This memo sets out a search for the pressure giving Mo (bcc) a volume per atom of 14.97 Å³ within 0.02 Å³, using PBEsol calculations in VASP 6.6.1. For this study, calculations are possible at 0, 2.5, 5 and 7.5 GPa and at no other setting.

A first calculation at 0 GPa yields 15.34 Å³. Because pressure lowers the volume per atom, a value that is too high points towards 2.5 GPa. That setting is run next and yields 15.21 Å³. Drawing a straight line through the two most recent results puts the target near 7.1 GPa. At 7.5 GPa, the closest available setting, the result is 14.96 Å³. This meets the target of 14.97 Å³ within tolerance. The search is complete after three runs.